# Matching a target electron affinity within a set of sheets that contain sulfur

Using Quantum ESPRESSO 7.5 with PBE, we go through 12 sheets that contain sulfur, one at a time, to find an electron affinity of 2.589 eV within 0.100 eV.

The table below lists the band gap for every candidate, taken from earlier calculations.

```
candidate      band gap (eV)
Ge4Te3S                0.898
Sc2Se2S                1.313
Sn2Pb2SO3              1.936
Sn2Pb2S3O              1.775
Nb2WMoS8               0.000
Sn2Se3S                0.768
Zr2SnS6                0.712
MnPtS4                 0.700
SnPS3                  1.579
CrSiTeS2               0.954
Bi2Sb2Te2SeS3          0.425
LaBiSeSO               0.922
```

We let earlier results for sheets that contain sulfur guide the choice. In those, the ones with a larger band gap mostly have a smaller electron affinity.

First up is Sn2Se3S. Its electron affinity is 5.376 eV. We need to come down, so we try a larger band gap: Sn2Pb2SO3 at 1.936 eV, which gives 2.515 eV. This is close enough, so the search ends with this crystal after two runs.